## Matching a desired density across crystals of the CsCl type that contain silicon

Calculations with UPET at the PET-OMAD-S level are applied to 12 crystals of the CsCl type that contain silicon, one at a time, to find a crystal whose density is 8.0 g/cm³ within 0.3 g/cm³. The following table records the mean atomic mass, already known for every candidate.

```
candidate  mean atomic mass (u)
SiPb                      117.6
SiSn                       73.4
IrSi                      110.2
MnSi                       41.5
FeSi                       42.0
PtSi                      111.6
WSi                       106.0
RuSi                       64.6
GaSi                       48.9
OsSi                      109.2
CuSi                       45.8
PdSi                       67.3
```

Since earlier results for crystals of the CsCl type that contain silicon show that those with a higher mean atomic mass mostly have a higher density, the mean atomic mass of each candidate offered a guide to where its density would lie.

The first calculation, for SiPb, returns 8.5 g/cm³. Because the last value is too high, PtSi is chosen next for its lower mean atomic mass of 111.6 u, yielding 13.0 g/cm³. With PtSi the search moves away from the target, which indicates that the mean atomic mass alone does not decide the outcome. As the result exceeds the target, the search turns to a crystal with a lower mean atomic mass, namely PdSi (67.3 u), and obtains 8.1 g/cm³. As this result meets the target within the tolerance, this crystal is the one being looked for, and the search was complete after three runs.